We sought the pressure at which the volume per atom of ZnSnO2 (P4mm) reaches 15.6 Å³, within 0.1 Å³, using PBE+D3(BJ) calculations in GPAW. Only the settings 0, 2, 4 and 6 GPa are accessible in the present set of runs.

Our initial setting of 4 GPa gives 14.8 Å³.

At this stage the result was too low. It is known that pressure lowers the volume per atom, so 2 GPa was chosen next, giving 15.5 Å³.

The result agrees with the target of 15.6 Å³ within the tolerance, so the search stopped here.